Calculations with PBEsol in CP2K are used to find the pressure at which the mean nearest-neighbour distance of Ga4CdNiBi4 (C222) comes to 2.6976 Å, allowing a deviation of 0.0020 Å. Calculations can be performed only at the following settings: 0, 1.5, 3 and 4.5 GPa.

The search begins at 1.5 GPa, where the value obtained is 2.7221 Å. The value obtained so far is too high. Since pressure usually brings the atoms closer together, the next run is made at 3 GPa, which gives 2.7120 Å. A straight line through the last two runs reaches the target at about 5.1 GPa. The nearest available setting is 4.5 GPa, which gives 2.6973 Å. The result is thus close enough to the target, and the search is complete after three runs.